# The transverse speed of sound of crystals of space group Pnma and the selection of a candidate

The question here is which of 9 crystals of space group Pnma has a transverse speed of sound of 3.26 km/s, within 0.08 km/s. The transverse speed of sound is calculated for one candidate at a time with PET-OMat-S in UPET.

For each candidate, the volume per atom is already known from earlier calculations and is given in the following table.

```
candidate,volume per atom (Å³)
Al2Ru,14.127
Li2S,14.438
ZnBiS,27.703
LiFeAsO4,11.659
NiSi,12.120
ZnSbS,26.195
CuPSe,19.790
AgBiS,29.020
HfTaSi,17.722
```

For crystals of space group Pnma, earlier results indicate that a larger volume per atom usually comes with a lower transverse speed of sound. The search uses this as a guide.

Starting with HfTaSi, the calculation gives 2.69 km/s. Too low a result points to a smaller volume per atom, and Al2Ru, at 14.127 Å³, is calculated next, yielding 3.67 km/s. From a straight line through the last two points, a volume per atom of about 15.631 Å³ should meet the target. The nearest candidate left is Li2S, at 14.438 Å³, giving 3.23 km/s. Since the result is close enough to the target of 3.26 km/s, this is the crystal sought, found after three runs.